Here is how I searched 12 crystals of space group Pm-3m for a Young's modulus of 65.69 GPa, within 3.00 GPa. The runs used PET-OMAD-S in UPET 0.3.1, one candidate at a time. From earlier calculations, the candidates have the following volumes per atom.

| candidate | volume per atom (Å³) |
|---|---|
| Ba3MgS4 | 29.27 |
| Te5Se3 | 27.40 |
| NiIr3Si8 | 14.64 |
| Sn4Sb3As | 27.02 |
| K4H3Br | 28.11 |
| Sr4SeS3 | 27.42 |
| La4As3P | 28.50 |
| Ba4SeS3 | 32.79 |
| Sc3InC | 18.25 |
| La4Se3S | 26.75 |
| La3ScP4 | 25.14 |
| Ca4SeS3 | 23.06 |

The choice follows a trend seen for crystals of space group Pm-3m: where the volume per atom is larger, the Young's modulus is mostly lower. The first run was for Ba4SeS3. It gave a Young's modulus of 59.58 GPa. That falls short. A crystal with a smaller volume per atom should help, so I ran Ba3MgS4, whose volume per atom is 29.27 Å³. It gave 67.96 GPa. This one fits, so I stopped here.